Target: a lattice parameter c of 7.2748 Å for AgI (wurtzite), within 0.0090 Å. Variable: pressure. Method: PBEsol in VASP. The set of possible settings is fixed. It consists of 0, 1, 2 and 4 GPa.

First run: 0 GPa, giving 7.4488 Å. Because pressure usually shortens the lattice parameters and the current value is too high, the next setting to try is 2 GPa. This yields 7.3405 Å. By a linear estimate the target lies near 3.2 GPa. The nearest setting available is 4 GPa. Result: 7.2750 Å. That meets the tolerance, and the search stops after three runs.

For reference, all runs are shown below in order of execution.

\begin{tabular}{lr}
\hline
pressure (GPa) & c (Å) \\
\hline
0 & 7.4488 \\
2 & 7.3405 \\
4 & 7.2750 \\
\hline
\end{tabular}